Task: among 12 crystals of space group Pm-3m, locate one whose density lies within 0.300 g/cm³ of 10.785 g/cm³. Each candidate gets its own PET-OMAD-S calculation in UPET 0.3.1. For guidance we list the known mean atomic mass of each candidate:

```
candidate  mean atomic mass (u)
K3NaH4                       18
Pb3BiN                      169
Lu3ZrSe4                    117
KLi3I4                       71
Hf3NbN4                      86
LiNi3H4                      23
Y3InC                        79
HfV3C4                       47
BaSr3Te4                    114
YTi3N4                       36
Lu3ZrS4                      93
Lu3ZrTe4                    141
```

For crystals of space group Pm-3m, earlier results link a higher mean atomic mass to a higher density in most cases. That guides which candidate comes next. We start with YTi3N4 and get 5.673 g/cm³. That is too low, so we move to a crystal with a higher mean atomic mass: BaSr3Te4, at 114 u. It gives 5.024 g/cm³. BaSr3Te4 breaks the expected trend and moves the value away from the target. We note that the mean atomic mass is not everything and continue. We need a higher value and turn to Pb3BiN, with a higher mean atomic mass of 169 u. It returns 10.946 g/cm³. We stop at Pb3BiN, whose value of 10.946 g/cm³ meets the target. The search takes three runs.